Among 15 crystals that contain yttrium, the aim is to find one with a longitudinal speed of sound of 4.13 km/s, within 0.20 km/s, by calculating the longitudinal speed of sound with PET-OMAD-S in UPET for one candidate after another.

The mean nearest-neighbour distance of each candidate is known from earlier calculations and is listed below.

```
candidate             mean nearest-neighbour distance (Å)
YHg (CsCl type)                                      3.17
YPd2Pb (Heusler)                                     2.94
YSc2InN4 (R-3m)                                      2.28
YNiBi (half-Heusler)                                 2.77
Y2VAsO8 (I-4m2)                                      1.81
K3LaY2Te6 (C2/m)                                     3.18
YScAl2N4 (R-3m)                                      2.16
Y3Sc2InAs6 (P3m1)                                    2.79
Ca2YPC (P4/mmm)                                      2.58
YScIn2N4 (P2/m)                                      2.30
YCu (CsCl type)                                      2.97
YSc3S4 (Pm-3m)                                       2.62
Na2LiY3S6 (C2/m)                                     2.74
YNiSb (half-Heusler)                                 2.72
YAuPb (half-Heusler)                                 2.92
```

Among crystals that contain yttrium, a larger mean nearest-neighbour distance has mostly gone with a lower longitudinal speed of sound in earlier results, and this guides the search.

Calculated first, YScIn2N4 gives 6.60 km/s. Too high a result calls for a larger mean nearest-neighbour distance, and Y3Sc2InAs6, with 2.79 Å, gives 4.82 km/s. Linear estimation from the last two results suggests a mean nearest-neighbour distance of about 2.98 Å. Nearest among those left is YCu, with 2.97 Å, which gives 4.31 km/s. The crystal thus meets the target within the tolerance, and the search ended.